At which isotropic strain does BP (P6_422) attain a pressure of -10 GPa, within 1 GPa? PBE calculations in the unnamed code address this. Runs are available at -1.32, -0.7, +0.51 and +2.32 % and at no intermediate values.

At +0.51 %, the initial calculation yields -2 GPa. Because compressing the lattice raises the pressure, a result that is too high points to +2.32 % as the next setting. This run gives -10 GPa. This value is within the tolerance, and the search stops here after two runs.